## Biaxial strain in the (001) plane as a control on the band gap of BaCl2 (Pnma)

At which biaxial strain in the (001) plane would the band gap of BaCl2 (Pnma) come to 4.92 eV, within 0.02 eV? We answered this with PBE+D3(BJ) runs in GPAW 26.7.0. Structural relaxation had been done separately, with PBEsol. Only the settings -3.6, -2.4, -1.2 and 0 % were accessible to the calculations.

The search began at -2.4 %, with a result of 4.82 eV. The result fell short of the target. To find the direction, a second run followed at -1.2 %, which gave 4.93 eV. The value was within the tolerance, which ended the search. An interpolation between the runs placed exactly 4.92 eV at about -1.31 %.